## A target electron affinity for ZnS (P6_3mc) and the thickness of a film with (11-20) faces that yields it

The electron affinity of ZnS (P6_3mc) depends on the thickness of a film with (11-20) faces. We look for the thickness of a film with (11-20) faces that gives 3.10 eV, within 0.02 eV. For this we run HSE06@PBE calculations in GPAW 26.7.0. Structure relaxation was done separately, with PBEsol. The calculations can be done only at 3.8, 5.7, 7.6 and 9.5 Å.

We start at 9.5 Å. The result is 3.16 eV.

The first run sits at one end of the available settings. Its value is too high. Settings on one side remain to be tried. Next comes 5.7 Å, with a result of 3.09 eV. This result matches 3.10 eV within the tolerance. So the search is complete.